Calculations with r2SCAN in the unnamed code were run on one candidate at a time to find which of 10 crystals of space group P6_3mc had a mean nearest-neighbour distance of 2.67 Å, within 0.03 Å.

Values of mean atomic mass, available in advance for all candidates, are listed here.

```
candidate  mean atomic mass (u)
TaCrAlC                      68
La7Co3                      115
AlGaInAs3                    73
Ge3Sn                        84
Zn3PbTe4                    114
SrSnS3                       61
La7Ir3                      155
La7Rh3                      128
CuS                          48
SnSiO4                       35
```

In earlier results for crystals of space group P6_3mc, a larger mean nearest-neighbour distance was mostly found where the mean atomic mass was higher. This trend guided the search. The first candidate was AlGaInAs3, with a mean nearest-neighbour distance of 2.49 Å. To bring the value up toward the target, Ge3Sn was taken next for its higher mean atomic mass of 84 u. The result was 2.52 Å. A straight line through the last two results gave about 139 u for the mean atomic mass at the target. The candidate left closest to this was La7Rh3, at 128 u, and it gave 2.89 Å. A straight line through the last two results put the target at a mean atomic mass of about 102 u. Of the remaining candidates, Zn3PbTe4 came nearest, with 114 u, and it gave 2.72 Å. The search ended without a match. Based on the results so far and the rule that guided the search, the wanted crystal was expected to have a mean atomic mass between 84 u and 114 u, but none of the untried candidates fell in that range. The closest result was that of Zn3PbTe4, at 2.72 Å.